Question: which biaxial strain in the (001) plane brings the density of Zn2TeS (P-4m2) to 5.09 g/cm³, within 0.01 g/cm³? Method: PBEsol in Quantum ESPRESSO 7.5. Only 0, +1.2, +2.4 and +3.6 % can be used as settings.

Starting at +1.2 % gives a value of 5.12 g/cm³.

A value that is too high calls for a change of setting. It is known that stretching a crystal usually lowers its density. This points to +3.6 %. With +3.6 %, the value is 5.04 g/cm³.

The next setting comes from a straight line through the last two runs, which gives about +2.1 %. The nearest available choice is +2.4 %. The run there gives 5.07 g/cm³.

+1.2 % and +2.4 % are neighbouring settings. The target of 5.09 g/cm³ lies between their results. Neither result is within the tolerance. The closer one is +2.4 %, with 5.07 g/cm³. A straight line between the two results reaches 5.09 g/cm³ at about +1.9 %.